# A target refractive index among crystals that contain caesium

To find which of 15 crystals that contain caesium has a refractive index of 1.70 within 0.02, we run PBE calculations in VASP, one candidate at a time. From earlier calculations, we have the following values of band gap for the candidates.

| candidate | band gap (eV) |
|---|---|
| Cs2BrCl (P4/mmm) | 4.47 |
| Cs2TeBr6 (Fm-3m) | 2.16 |
| CsRbSiF6 (F-43m) | 6.88 |
| CsKAgSbCl6 (F-43m) | 1.34 |
| CsLiICl (R3m) | 3.66 |
| Cs3KBr4 (Im-3m) | 3.92 |
| Cs2PdCl6 (Fm-3m) | 1.44 |
| CsNbO3 (Amm2) | 3.77 |
| CsCaF3 (cubic perovskite) | 6.89 |
| Cs4BaBr6 (R-3c) | 4.28 |
| CsMgCl3 (P6_3/mmc) | 5.11 |
| CsRbClF (P4mm) | 4.78 |
| CsKSnH6O6 (R3) | 3.41 |
| CsCl (CsCl type) | 5.00 |
| CsF (rock salt) | 5.26 |

Earlier results for crystals that contain caesium show that those with a larger band gap mostly have a lower refractive index, which helps guide the choice here.

The first candidate is CsLiICl, with a refractive index of 1.74. Since the result is above the target, the next candidate should have a larger band gap. We pick Cs3KBr4 (3.92 eV), which gives 1.70. This is the crystal we were looking for, so the search stops here.